## A crystal with a set formation energy among crystals that contain calcium

Search among 12 crystals that contain calcium for a formation energy of −0.484 eV/atom within 0.100 eV/atom, calculating one candidate at a time with PBE in Quantum ESPRESSO. Volume per atom for each candidate, from earlier calculations:

```
candidate           volume per atom (Å³)
Ca2NF (R-3m)                      15.763
CaGe2 (CdI2 type)                 23.599
BaCa2F6 (Immm)                    16.075
CaCdF4 (Pmmn)                     13.804
CaTi2O4 (Cmcm)                    10.909
SrCaNb2O6 (P4/mmm)                13.210
Ca2WN2 (C2/m)                     16.725
CaLi3 (Cu3Au type)                27.053
CaHg5 (F-43m)                     26.904
CaZr2SnO6 (Pmm2)                  15.293
BaCaBi2Sb2 (Cm)                   35.472
SrCaRu2O6 (Fm-3m)                 12.246
```

Among crystals that contain calcium, a larger volume per atom has mostly gone with a higher formation energy in earlier results. The choice follows this.

1. CaCdF4 first: −3.099 eV/atom.
2. The value lies below the target, and a candidate with a larger volume per atom is taken: CaHg5 (26.904 Å³), which gives −0.161 eV/atom.
3. The result is too high, so CaGe2 follows, its volume per atom smaller at 23.599 Å³. Result −0.467 eV/atom.

Done: CaGe2 gives −0.467 eV/atom, in three runs.